Which of 10 crystals that contain magnesium has a band gap of 0.72 eV, within 0.09 eV, is examined here with PBEsol in CP2K, the band gap being calculated for one candidate at a time.

For all candidates the mean atomic mass is available beforehand, as given below.

| candidate | mean atomic mass (u) |
|---|---|
| LiMg2In2Ir3 (P-4m2) | 108 |
| Mg2GeSnP4 (I-4) | 45 |
| Mg3PbB (Pm-3m) | 58 |
| Mg2SnO4 (I-42d) | 33 |
| BaMg2 (P6_3/mmc) | 62 |
| LuYMgOs (F-43m) | 120 |
| CaMgO2 (R-3m) | 24 |
| MgZnS2 (P-4m2) | 38 |
| Mg3MnO4 (C2/m) | 24 |
| MgGaIn2 (F222) | 81 |

Among crystals that contain magnesium, a higher mean atomic mass has been found in earlier results to go mostly with a smaller band gap, and the selection was guided accordingly. The search is begun with MgZnS2, giving 2.36 eV. The result lies above the target. Accordingly, MgGaIn2, whose mean atomic mass of 81 u is higher, is calculated next and gives 0.00 eV. From a straight line through the last two points, the target is expected near a mean atomic mass of 68 u. Among those remaining, BaMg2 (62 u) is nearest, and its calculation gives 0.00 eV. This result is too low, so a crystal with a lower mean atomic mass is taken next: Mg2GeSnP4, with a mean atomic mass of 45 u. It gives 1.32 eV. A straight-line estimate through the latest two results gives a mean atomic mass of about 53 u. Of the candidates not yet calculated, Mg3PbB lies nearest, at 58 u, and yields 0.00 eV. After five runs, the search was concluded without a match. A mean atomic mass between 45 u and 58 u is indicated for the sought crystal by the guiding rule and the data collected, but no untried candidate lies within that range. The nearest result was that of Mg2GeSnP4, 1.32 eV.